The aim is a band gap of 1.727 eV for Al2InP3 (P3m1), within 0.010 eV, by changing the pressure. Each setting was calculated with G0W0@LDA, using ABINIT. The crystal structures themselves had been relaxed beforehand with a different method, PBE. One thing to be aware of is that the setting cannot be varied freely. Runs are possible at 0, 2, 4, 6 and 8 GPa and at no other values.

I started at 0 GPa, which gives 1.874 eV. Starting at an extreme setting has a useful consequence here: the value was too high, so every remaining candidate lies on the same side. The next run used 4 GPa and returned 1.779 eV. The last two points, joined by a straight line, hit the target at about 6.2 GPa. The nearest setting to that is 6 GPa, which comes out at 1.730 eV. Since this is within the tolerance, the search is finished, with three runs in total.